Which of 9 single layers that contain bromine has a minimum direct gap of 1.599 eV, within 0.050 eV? I calculated the minimum direct gap with PBE in SIESTA, one candidate at a time.

Earlier calculations give the mean nearest-neighbour distance of all candidates, as listed below.

```
candidate  mean nearest-neighbour distance (Å)
InBr                                     3.054
Hf2BrN2Cl                                2.363
BiSBr                                    2.872
IrBr3                                    2.523
Zn2PBr                                   2.401
GaSBr                                    2.485
PbBr2                                    3.093
SnPbBr4                                  3.056
Zr2BrN2Cl                                2.383
```

For single layers that contain bromine, earlier results indicate that a larger mean nearest-neighbour distance mostly goes with a larger minimum direct gap, and I chose the candidates with this in mind.

A first run for SnPbBr4 gives 2.732 eV.

Too high, so I looked for a smaller mean nearest-neighbour distance and took IrBr3 (2.523 Å). The result is 1.709 eV.

The linear estimate from the last two results is a mean nearest-neighbour distance of about 2.466 Å. Among the remaining crystals, GaSBr with 2.485 Å is nearest, and its result is 1.601 eV.

This crystal is the one I was looking for.